## Finding a crystal with the right formation energy among crystals that contain lithium

Here there are 14 crystals that contain lithium, and the goal is the one whose formation energy comes to -1.315 eV/atom, within 0.100 eV/atom. Each candidate is calculated separately with SevenNet-0, using SevenNet. Here is the mean nearest-neighbour distance for each candidate, taken from earlier calculations:

```
candidate,mean nearest-neighbour distance (Å)
CaLi2Ta2O7 (I4/mmm),2.04
LiMg5O3F5 (R3m),2.00
Li6AlIn5 (P3m1),2.90
LiCo2Si (Heusler),2.37
KLiTa2O6 (R3),2.03
Na5Li3HfO6 (R3),2.10
Li3AgO3 (P4_2/mnm),1.96
KLi2AuO2 (I4mm),2.13
Li4BrCl3 (P4/mmm),2.84
Cs2LiLaCl6 (Fm-3m),2.90
LiBiTe2 (R-3m),3.07
CsLiSO (P3m1),2.20
Li3ClO (Pm-3m),2.11
Li2NbAsO6 (R3),1.93
```

We lean on earlier results for crystals that contain lithium here, which show that those with a larger mean nearest-neighbour distance mostly also have a higher formation energy.

The first candidate is Li6AlIn5, with a formation energy of -0.248 eV/atom. We're above the target, so we pick LiCo2Si, whose mean nearest-neighbour distance of 2.37 Å is smaller. That gives -0.411 eV/atom. The result is too high, so a crystal with a smaller mean nearest-neighbour distance comes next: Li2NbAsO6, with a mean nearest-neighbour distance of 1.93 Å. It gives -1.991 eV/atom. The linear estimate from the last two results is a mean nearest-neighbour distance of about 2.12 Å. Of those left, KLi2AuO2 is nearest, with 2.13 Å, and it comes out at -1.269 eV/atom. That matches the target of -1.315 eV/atom, so this is the crystal the search was after.